This page records a search among 12 crystals that contain phosphorus for a mean nearest-neighbour distance of 2.65 Å (tolerance 0.02 Å). Calculations were done one by one with r2SCAN in VASP. This table gives the mean atomic mass of each candidate, known before the search.

```
candidate,mean atomic mass (u)
Al2GaP2N (P3m1),33.27
NbP4 (P4/mmm),43.36
In4Sb2AsP (I-4),101.09
AlGa3As2P2 (Cm),55.99
PtP2 (Pa-3),85.68
AlGaAsP (R3m),50.65
HfP2 (P6/mmm),80.15
Cd4SiGe3As4P4 (P1),69.95
In2BP3 (P3m1),55.56
Cu4SiSn3P8 (C2),55.39
AlGa2InP4 (Cm),50.64
In3Sb2P (Pmm2),103.16
```

Earlier results for crystals that contain phosphorus show that those with a higher mean atomic mass mostly have a larger mean nearest-neighbour distance. I used this to guide the choice.

First candidate: AlGa3As2P2, with 2.39 Å. Too low. I moved to PtP2, whose mean atomic mass is higher at 85.68 u, and got 2.25 Å. PtP2 broke the rule of thumb, moving away from the target, so mean atomic mass is only a rough guide. The search continued. Since the result is below the target, I picked In3Sb2P, with a higher mean atomic mass of 103.16 u. Its result is 2.69 Å. Drawing a straight line through the last two results points to a mean atomic mass near 101.57 u. I ran In4Sb2AsP, with 101.09 u, and got 2.65 Å. That matches the target of 2.65 Å within the tolerance, so this crystal is the one, found after four runs.